Calculations with HSE06@PBE in GPAW are used to find the biaxial strain in the (001) plane that gives SiO2 (C2) a band gap of 7.40 eV, with a tolerance of 0.01 eV. Structural relaxation had been carried out beforehand with PBE. Runs are available at -1, 0, +1 and +2 % and at no intermediate or further settings.

The first calculation is done at 0 % and gives 7.47 eV. The value is above the target, and the direction of change is not yet known, so a second run is done at -1 %, giving 7.53 eV.

A linear estimate based on the last two runs gives +1.2 %. This is rounded to the nearest available setting, +1 %, which gives 7.40 eV. This is within the tolerance, so the search ends after three runs.